### Dependence of the volume per atom of WMoO6 (Fm-3m) on biaxial strain in the (001) plane

For WMoO6 (Fm-3m), the biaxial strain in the (001) plane is sought at which the volume per atom equals 13.97 Å³ within 0.04 Å³. All runs use PBEsol in VASP 6.6.1. Calculations are available only at the following settings: 0, +1, +2 and +3 %.

A first calculation at 0 % returns 13.71 Å³. The value so far is too low. Since stretching a crystal usually gives it more volume, the next setting is +2 %, on the side this points to. It gives 14.23 Å³.

A straight line through the last two runs reaches the target at about +1.0 %. The nearest available setting is +1 %, which gives 13.97 Å³. The search is complete after three runs, since the result lies within the tolerance.